The search here runs through 15 crystals that contain barium, looking for a Young's modulus of 61 GPa within 8 GPa. Each candidate is calculated in turn with MACE-MPA-0, using MACE. Previous calculations supply the formation energy for all of the candidates, collected here.

```
candidate,structure,formation energy (eV/atom)
Ba3GaO5,I4/mcm,-2.411
Ba2TiPbO6,P4mm,-2.526
Ba3Te2Se,P-6m2,-1.834
Ba2HfNbO6,R-3m,-3.206
BaSrNb2O6,P4/mmm,-2.914
BaAu4P2,R-3m,-0.233
Ba6AlGaO10,I-42m,-2.562
Ba3ZrPb2O9,P-3m1,-2.358
Ba2SrCaTi4O12,I4/mmm,-3.234
Ba2TiTe4,I4/mmm,-1.276
BaPbSO6,F-43m,-1.249
BaGaNi2Si,I4mm,-0.436
BaSr2Hf3O9,Cmmm,-3.523
Ba2ZnHgO4,P2,-1.838
BaHfSe2,R3m,-1.006
```

Guided by earlier results for crystals that contain barium, the search relies on the finding that those with a higher formation energy mostly show a lower Young's modulus.

Starting with Ba2HfNbO6, the calculation gives 210 GPa.

Since the value is above the target, BaPbSO6 follows, its formation energy of -1.249 eV/atom being higher. It returns 37 GPa.

By a linear estimate from the last two results, the target lies near a formation energy of -1.520 eV/atom. The closest remaining candidate is Ba2TiTe4, at -1.276 eV/atom, which yields 41 GPa.

Since the value is below the target, Ba3Te2Se follows, its formation energy of -1.834 eV/atom being lower. It returns 45 GPa.

To bring the value up, a crystal with a lower formation energy is chosen: Ba2ZnHgO4, at -1.838 eV/atom. It gives 49 GPa.

Below the target, then. Next in line is Ba3GaO5, chosen for its lower formation energy of -2.411 eV/atom, and it gives 55 GPa.

This crystal fits, and the search ends here.